Which share of Sn replaced by As gives SiSn (Pmm2) the right lattice parameter c

We want to find the share of Sn replaced by As at which SiSn (Pmm2) has a lattice parameter c of 11.54 Å, give or take 0.03 Å. To get there, we run PBE in VASP 6.6.1. We can only run it at 0, 6.25, 12.5 and 25 %, so those are the settings to pick from.

We start at 6.25 % and get 12.10 Å. That's too high, and from one run we can't tell which way to go, so we try 25 %. It gives 11.55 Å. This is close enough to 11.54 Å, within the tolerance, so the search is done after two runs.